The target is a volume per atom of 11.12 Å³ for GaInO3 (R-3), within 0.03 Å³, and the setting to be found is the biaxial strain in the (0001) plane. All runs use PBEsol in VASP. Runs are possible at -2.4, -1.2, 0, +1.2 and +2.4 % and at no other setting.

The search begins at -1.2 %. The result is 11.05 Å³. The value so far is too low. Since stretching a crystal usually gives it more volume, the next run moves to 0 %, which gives 11.20 Å³. Between -1.2 % and 0 %, two adjacent settings, the result passes through 11.12 Å³, yet neither setting lands within the tolerance. The closest result is 11.05 Å³, from -1.2 %. A linear estimate places 11.12 Å³ at roughly -0.6 %.